Calculations with PBEsol in VASP 6.6.1 were run to find the strain along [001] under uniaxial stress that brings the volume per atom of MgZn5O6 (C222) to 11.883 Å³, within 0.005 Å³. Runs are restricted to -3, -1.5, 0, +1.5 and +3 %, and no intermediate settings can be computed.

Starting at 0 %, the calculation yields 11.843 Å³. It is known that stretching a crystal usually gives it more volume. As the current value is too low, the next setting is +1.5 %, and it gives 11.865 Å³.

From a linear estimate through the last two runs, the target lies at about +2.7 %. The closest setting, +3 %, gives 11.886 Å³. That is close enough to 11.883 Å³, so the search stops after three runs.